The aim is to identify the thickness of a film with (110) faces for which TaC (zinc blende) exhibits a surface energy of 2.471 J/m² within 0.005 J/m². The calculations employ PBEsol as implemented in VASP. Runs could be performed exclusively at 5.1, 6.8, 8.5 and 10.2 Å, and no intermediate settings were considered.

A first calculation is made at 5.1 Å, giving 2.374 J/m². A result that is too low at the outermost setting leaves only one direction open. The subsequent run therefore used 8.5 Å, for which the value was 2.458 J/m². The result approached the target without attaining it, and the next setting, 10.2 Å, lies further on. It returns 2.473 J/m². This falls within the tolerance, and the search is accordingly concluded.